The strain along [001] under uniaxial stress is sought at which In2Te5 (I4/m) has a volume per atom of 33.149 Å³ within 0.020 Å³. Each run is an LDA calculation in CP2K. Calculations are available only at 0, +0.75, +1.5 and +2.25 %.

Starting at +0.75 % gives 32.993 Å³. The value so far is too low. Since stretching a crystal usually gives it more volume, the next setting is +1.5 %, which gives 33.154 Å³. The target 33.149 Å³ is met within the tolerance, which ends the search after two runs. Exactly 33.149 Å³ lies at about +1.477 %, by interpolation between runs.